### The search for a given maximum zone-centre phonon frequency without LO shift among crystals that contain scandium

The aim is to identify which of 8 crystals that contain scandium has a maximum zone-centre phonon frequency without LO shift of 788.7 cm⁻¹, to within 30.0 cm⁻¹. The maximum zone-centre phonon frequency without LO shift is calculated with PBE in the unnamed plane-wave code, one candidate at a time. Earlier calculations provide the volume per atom for every candidate. These values are collected below.

```
candidate,volume per atom (Å³)
ScNbB2 (Pmn2_1),12.2
Sc2GeTe3Se (Imm2),28.0
ScAlSi2O7 (C2),10.7
YSc4AlN6 (C2),11.6
ScInSi2O7 (C2),12.1
ScGaSi2O7 (C2),11.2
LiY6Sc (P-6m2),30.2
LuScTa2O8 (C2),11.7
```

For crystals that contain scandium, previous results suggest that the volume per atom and the maximum zone-centre phonon frequency without LO shift tend to move in opposite directions: those with a larger volume per atom mostly have a lower maximum zone-centre phonon frequency without LO shift. This serves as a guide in the present search.

As the first candidate, ScNbB2 is calculated, yielding a maximum zone-centre phonon frequency without LO shift of 684.6 cm⁻¹.

To raise the result, a candidate with a smaller volume per atom is selected, namely ScAlSi2O7 (10.7 Å³). It yields 1062.8 cm⁻¹.

Drawing a straight line through the two most recent results, the target corresponds to a volume per atom of roughly 11.8 Å³. Among the candidates left, LuScTa2O8, with 11.7 Å³, lies closest, and its calculation gives 791.0 cm⁻¹.

The result matches the target of 788.7 cm⁻¹ within the tolerance, so this crystal is identified as the one sought.